The aim is to identify, among 8 crystals of space group P-4m2 that contain arsenic, a crystal whose band gap is 0.17 eV within 0.03 eV. Candidates are calculated sequentially with PBE+D3(BJ), using GPAW. The crystal structures had been relaxed beforehand with PBEsol.

Known values of the mean atomic mass are available for all candidates and are given in the following table.

```
candidate    mean atomic mass (u)
Li2Zn2AsP                   41.76
Al2SbAs                     62.66
In2AsP                      83.88
In2AsN                      79.64
In2SbAs                    106.58
Ga2SbAs                     84.03
In6SbAs2P3                  87.79
AlGa2In3As6                 80.03
```

Within crystals of space group P-4m2 that contain arsenic, earlier results associate a higher mean atomic mass mostly with a smaller band gap, which guides the choice.

1. The first calculation, for Al2SbAs, gives 0.74 eV.
2. The result is too high. The next candidate therefore has a higher mean atomic mass: In6SbAs2P3, at 87.79 u, which gives 0.00 eV.
3. From the last two results, a linear estimate locates the target at a mean atomic mass of about 82.02 u. In2AsP, at 83.88 u, is the closest candidate left and gives 0.15 eV.

The result agrees with the target of 0.17 eV within the tolerance, and this crystal is therefore the one that was sought.